**Screening crystals that contain iron for a chosen maximum zone-centre phonon frequency without LO shift**

With PBE in the unnamed plane-wave code, the maximum zone-centre phonon frequency without LO shift of 12 crystals that contain iron is calculated in turn to find one within 20.0 cm⁻¹ of 237.9 cm⁻¹. Each candidate comes with a known mean atomic mass, listed below.

| candidate | mean atomic mass (u) |
|---|---|
| NbFeSb (half-Heusler) | 90.17 |
| Fe2NiPt (P2/m) | 91.37 |
| FeRu (CsCl type) | 78.46 |
| Ba2FeMoO6 (Fm-3m) | 52.24 |
| FeHgPt2 (P4/mmm) | 161.65 |
| Ta2MnFe (P4/mmm) | 118.17 |
| Cs3FeF6 (Fm-3m) | 56.86 |
| Fe5Ni4Pt (Pmmm) | 70.91 |
| Fe2NiPt (C2/m) | 91.37 |
| Hf2FeCuO6 (R3) | 57.24 |
| CrFeO3 (R-3) | 31.17 |
| AlFe2BiO6 (R3) | 44.36 |

Earlier results for crystals that contain iron show that those with a higher mean atomic mass mostly have lower values of maximum zone-centre phonon frequency without LO shift. This guides the choice.

1. First comes Fe2NiPt (P2/m), which gives 264.1 cm⁻¹.
2. The value is too high, so Ta2MnFe is tried next for its higher mean atomic mass of 118.17 u. It gives 265.1 cm⁻¹.
3. The result for Ta2MnFe moved away from the target, against the rule of thumb, so the mean atomic mass is not all that counts. The search goes on. Being above the target, the result calls for a higher mean atomic mass. The next candidate, FeHgPt2 at 161.65 u, gives 244.1 cm⁻¹.

That meets the target of 237.9 cm⁻¹, and the search stops after three runs.